**Target density of Pt (fcc) and the share of Pt replaced by Ag that yields it**

We search for the share of Pt replaced by Ag at which the density of Pt (fcc) reaches 19.473 g/cm³ within 0.600 g/cm³, using EAM calculations in LAMMPS. The available settings are limited to 0, 25, 50, 75 and 100 %.

Our starting point is 75 %, with a result of 13.517 g/cm³. Since one run alone does not reveal the direction and the value is too low, we try 50 % next and obtain 16.426 g/cm³. The last two runs define a straight line that meets the target at about 24 %. We therefore calculate at 25 %, the nearest option, which gives 19.104 g/cm³. This value is within the tolerance, which ends the search.